Problem: which of the 13 crystals that contain tantalum has a Debye temperature of 559 K, to within 20 K? The Debye temperature is calculated with MACE-MPA-0 in MACE 0.3.16, one candidate at a time.

Known values of mean atomic mass for the candidates:

| candidate | structure | mean atomic mass (u) |
|---|---|---|
| TaVN2 | P-6m2 | 65.0 |
| Ta3Nb2VN6 | P3 | 72.0 |
| Ta10Si3Ge3 | Fmm2 | 132.0 |
| Hf3Ta3Al2C4 | P3m1 | 98.4 |
| TaAl3Rh2 | P4mm | 78.0 |
| Ta2NbAl9 | C2/m | 58.1 |
| Ta4Si3C | Pm-3m | 102.5 |
| Hf4TaC5 | I4/mmm | 95.5 |
| TaAu3Te2S2 | Cmm2 | 136.4 |
| TaCd2SbAs4 | Pmm2 | 103.4 |
| ZrTaCo4Si4 | C2/m | 62.0 |
| ScTaPb2O6 | Amm2 | 73.6 |
| DyTaO4 | P2/c | 67.9 |

Earlier results for crystals that contain tantalum show that those with a higher mean atomic mass mostly have a lower Debye temperature. This guides the choice. Starting with Ta10Si3Ge3, the calculated Debye temperature is 403 K. Since the value falls short of the target, we choose a lower mean atomic mass: TaCd2SbAs4 (103.4 u), which gives 122 K. Contrary to the rule of thumb, TaCd2SbAs4 took the result further from the target. The mean atomic mass alone does not decide the matter, and we go on. Since the value falls short of the target, we choose a lower mean atomic mass: Ta2NbAl9 (58.1 u), which gives 570 K. We have found the crystal matching 559 K, after three runs.